# Searching crystals that contain sodium for a given elastic constant C44

Which of these 10 crystals that contain sodium has an elastic constant C44 of 57.4 GPa, within 3.0 GPa? The elastic constant C44 is calculated with PBEsol in VASP, one candidate at a time. The table below lists the formation energy of each candidate, taken from earlier calculations.

```
candidate                  formation energy (eV/atom)
Na2NbVO6 (Fm-3m)                                −2.41
Na3SbSe4 (I-43m)                                −0.70
NaLaSi2O6 (P4/mmm)                              −2.85
NaLaZr2O6 (P4/mmm)                              −3.25
NaMgF3 (cubic perovskite)                       −3.22
BaNa2S2 (P-3m1)                                 −1.50
Na2BeSnSe4 (I-42m)                              −0.68
NaLaHf2O6 (P4/mmm)                              −3.36
Na3CaLuSe4 (P-43m)                              −1.20
NaIrS2 (P-3m1)                                  −0.74
```

The choice here is guided by earlier results for crystals that contain sodium, where a higher formation energy has mostly come with a lower elastic constant C44.

A first calculation for NaMgF3 yields an elastic constant C44 of 37.0 GPa. Too low. Moving to a lower formation energy, the next choice is NaLaHf2O6 (−3.36 eV/atom), which yields 63.2 GPa. Too high. Moving to a higher formation energy, the next choice is NaLaZr2O6 (−3.25 eV/atom), which yields 55.7 GPa. The answer is NaLaZr2O6, at 55.7 GPa. It took three runs to get there.